### Finding the strain along [001] under uniaxial stress that gives CaTe (rock salt) a chosen density

Using PBEsol in VASP, we look for the strain along [001] under uniaxial stress that brings the density of CaTe (rock salt) to 4.48 g/cm³, within 0.01 g/cm³. Calculations are available at -2, -1, 0, +1 and +2 % and at no other settings.

A first calculation at +2 % yields 4.39 g/cm³. To correct a value that is too low, we use the fact that stretching a crystal usually lowers its density. This leads to 0 %, and the run gives 4.45 g/cm³.

A linear estimate from the last two runs puts the target near -1.0 %. The nearest setting we can use is -1 %. It gives 4.49 g/cm³. That is close enough to 4.48 g/cm³, and no further runs are needed.